The aim is to find the pressure that brings the density of AlB3N4 (Imm2) to 2.46 g/cm³, with a tolerance of 0.01 g/cm³. Runs were done with PBE+D3(BJ) in the unnamed code. The available settings are limited to 0, 1, 2 and 4 GPa.

At 0 GPa, a value of 2.32 g/cm³ is obtained.
The value so far is too low. Since pressure raises the density, the next run uses 1 GPa, which gives 2.40 g/cm³.
From a straight line through the two most recent results, the target should be met near 1.8 GPa. The run was made at 2 GPa, the nearest possible setting, giving 2.46 g/cm³.
The target of 2.46 g/cm³ is thus met within tolerance, and the search stops here.